Locating a crystal with a given density among crystals of space group P6_3/mmc

Here the search runs over 11 crystals of space group P6_3/mmc, seeking a density of 2.657 g/cm³ within 0.100 g/cm³. We compute one candidate at a time, with rigid-ion Morse in LAMMPS 22 Jul 2025. The table below gives the known mean atomic mass of each candidate.

```
candidate,mean atomic mass (u)
BaTiO3,46.64
Sc2Zn2O5,33.41
SrZrO3,45.37
BaZrO3,55.31
BaO,76.66
MgO,20.15
Mg4ScAlO7,21.63
Mg2ZnO3,27.00
LiAlO2,16.48
ScZn4AlO7,34.27
LiScO2,20.97
```

Earlier results for crystals of space group P6_3/mmc show that those with a higher mean atomic mass mostly have a higher density. This guides the choice of the next candidate.

We start with BaO, whose density comes out as 4.921 g/cm³.

That is too high, so next we take a crystal with a lower mean atomic mass: SrZrO3, whose mean atomic mass is 45.37 u. It gives 4.968 g/cm³.

Here the rule of thumb fails, since SrZrO3 moves the result away from the target. We bear in mind that the mean atomic mass is not all that counts and continue. To bring the value down, we pick LiAlO2, whose mean atomic mass of 16.48 u is lower. This yields 2.751 g/cm³.

That matches 2.657 g/cm³ within the tolerance, so this crystal is the one sought, found after three runs.